## Determination of the share of Cl replaced by I required for a given longitudinal speed of sound of CsCl (CsCl type)

The target is a longitudinal speed of sound of 2.48 km/s for CsCl (CsCl type), with a tolerance of 0.03 km/s. The share of Cl replaced by I is varied between runs, each calculated with PBEsol in VASP. At settings other than 0, 25, 50, 75 and 100 %, no runs could be done.

A first run is made at 75 %. It gives 2.32 km/s. This value is too low. Since a single run does not indicate in which direction to proceed, a second run is made at 25 %. It gives 2.61 km/s. A straight line through the last two runs reaches the target at about 47 %. The nearest available setting is 50 %, which gives 2.46 km/s. This lies within the tolerance, and the search ends after three runs.